For Ti2VC3 (Immm), the thickness of a film with (001) faces is sought at which the surface energy equals 3.772 J/m², with a tolerance of 0.004 J/m². The values are obtained from calculations with PBEsol in VASP. The set of permitted settings comprises 4.5, 9, 13.5 and 18 Å and nothing beyond these.

The starting point is 13.5 Å, which gives 3.740 J/m². This value is too low, and a single run does not indicate in which direction to proceed. A second run is therefore made at 9 Å, giving 3.774 J/m². The target is thereby reached within the tolerance, and the search closes after two runs.